At which share of Se replaced by S does the Poisson's ratio of Zn2AlAgSe4 (I-42m) reach 0.3367, within 0.0002? We answer this with PET-MAD-S 1.6 calculations in UPET 0.3.1. We can only run the calculations at 0, 25, 50, 75 and 100 %.

First setting: 50 %. Result: 0.3320. This falls short of the target. A second run at 25 % shows how the value responds, giving 0.3281. A straight line through the last two runs reaches the target at about 80 %. The nearest available setting is 75 %, which gives 0.3362. The value moved toward the target without reaching it, so we continue to 100 % and get 0.3366. That result is close enough to the target of 0.3367, and we stop after four runs.